In this example, the biaxial strain in the (0001) plane is sought at which the strain normal to the plane of GaInSb2 (R3m) reaches 0.5 %, within 0.1 %. The question is answered by calculations with PET-OMat-S in UPET 0.3.1. Calculations can be run only at the following settings: -2, -1, +1 and +2 %.

The search is started at −2 %, where 1.1 % is obtained.

The result obtained so far is too high. This can be corrected by using the fact that a crystal that is stretched in a plane usually gets thinner across it. On that basis −1 % is chosen, giving 0.6 %. The target is therefore met within the tolerance, and the search ends here after two runs.